We want to know at which biaxial strain in the (0001) plane the density of Ba4Nb2O9 (P6_3/m) comes to 5.481 g/cm³, allowing 0.007 g/cm³ either way. PBEsol calculations in Quantum ESPRESSO will tell us. You can only run the calculation at the following settings: 0, +0.8, +1.6 and +2.4 %.

At +0.8 %, the first calculation gives 5.531 g/cm³.

The current value is too high. We know that stretching a crystal usually lowers its density. That points to +2.4 % as the next setting, and it gives 5.461 g/cm³.

A linear estimate based on the last two runs points to about +1.94 %. We take the nearest available setting, +1.6 %, which gives 5.495 g/cm³.

The search ends without a match. The target of 5.481 g/cm³ lies between the results for +1.6 % and +2.4 %, which are neighbours among the available settings, and both miss the tolerance. Of the two, +1.6 % comes closest with 5.495 g/cm³. Drawing a straight line between them puts the target at about +1.93 %.